Here we search 10 crystals with the antifluorite structure for a Young's modulus of 81.0 GPa, allowing 7.0 GPa. The calculations use MACE-MPA-0 in MACE and treat one candidate at a time.

The following table gives the volume per atom for each candidate, as obtained in earlier calculations.

```
candidate  volume per atom (Å³)
Al2Co                      14.8
Pd2Si                      15.7
Li2S                       15.7
Ga2Pt                      18.1
Co2P                       11.3
Rh2As                      15.5
Ni2Si                      12.6
Rh2Sb                      18.2
In2Au                      25.0
Mg2Si                      21.3
```

To choose among the candidates, we use a trend seen in earlier results for crystals with the antifluorite structure: those with a larger volume per atom mostly show a lower Young's modulus.

1. Our starting candidate is Ni2Si. Its Young's modulus turns out to be 135.4 GPa.
2. This is too high, so we turn to a crystal with a larger volume per atom: Pd2Si, whose volume per atom is 15.7 Å³. It gives 120.5 GPa.
3. From a linear estimate based on the last two runs, the target should lie at a volume per atom near 23.9 Å³. The closest candidate left is In2Au, with 25.0 Å³. Its result is 45.0 GPa.
4. The last two results give a linear estimate. The target should lie at a volume per atom of about 20.6 Å³. Among those left, Mg2Si is closest at 21.3 Å³. It yields 80.4 GPa.

With this, the target of 81.0 GPa is met, and the search among the crystals ends.